**Finding the biaxial strain in the (0001) plane that gives ZnSiN2 (R3m) the elastic constant C11 we want**

The question was at which biaxial strain in the (0001) plane the elastic constant C11 of ZnSiN2 (R3m) reaches 411 GPa, within 4 GPa. I answered it with PBEsol calculations in Quantum ESPRESSO. For the setting itself, the options are limited to -4.5, -3, -1.5 and 0 %.

First I tried -1.5 % and got 361 GPa.
Since the value was too low and a single run gives no direction, I tried 0 % next and got 337 GPa.
The last two runs, joined by a straight line, point to roughly -4.6 %. I used -4.5 %, the closest available, and it gave 413 GPa.
Since that falls inside the tolerance, no further runs were needed. In total it took three runs.